Finding a crystal with a wanted mean nearest-neighbour distance among crystals of space group R3m

Which of these 11 crystals of space group R3m reaches a mean nearest-neighbour distance of 2.588 Å, to within 0.040 Å? To find out, we run PBE calculations in VASP, one crystal after another. We already have the mean atomic mass of all candidates. Here it is:

| candidate | mean atomic mass (u) |
|---|---|
| ZnCd2Hg2Te5 | 133 |
| MoSn3TeS7 | 67 |
| Cd3PbSe4 | 108 |
| GaBSbP | 58 |
| KClO3 | 25 |
| NbGaGeC | 62 |
| Fe3CoN | 48 |
| ZrSi6Ge3C4 | 38 |
| Cd7SeS6 | 76 |
| Hf2TiMoN4 | 70 |
| Sc2ZnO4 | 31 |

Earlier results for crystals of space group R3m show that those with a higher mean atomic mass mostly have a larger mean nearest-neighbour distance. This guides which candidate to try next.

First up is Fe3CoN. The calculation gives a mean nearest-neighbour distance of 1.787 Å. Since we fell short, the next choice is ZnCd2Hg2Te5, with a higher mean atomic mass of 133 u. Its result is 2.812 Å. A linear estimate from the last two results points to a mean atomic mass of roughly 114 u. We take Cd3PbSe4, at 108 u the nearest one left, and obtain 2.721 Å. Drawing a straight line through the two latest results, we expect the target near a mean atomic mass of 71 u. The closest remaining candidate is Hf2TiMoN4 (70 u), which gives 2.193 Å. The result is below the target. Next is Cd7SeS6, whose mean atomic mass is higher at 76 u, and it comes out at 2.575 Å. This is the crystal we were looking for, and the search ends here.